### Setting the density of Bi2O3 (Pccn) through the choice of biaxial strain in the (100) plane

The aim is the biaxial strain in the (100) plane that brings the density of Bi2O3 (Pccn) to 8.83 g/cm³, within 0.01 g/cm³. Calculations with PBEsol in VASP answer this. The accessible settings are limited to -1, -0.5, 0, +0.5 and +1 %.

We start at 0 %, which gives 8.87 g/cm³.

As stretching a crystal usually lowers its density and the result so far is too high, the search moves to +0.5 %, giving 8.83 g/cm³. The result matches the target of 8.83 g/cm³ within tolerance, and no further runs are needed.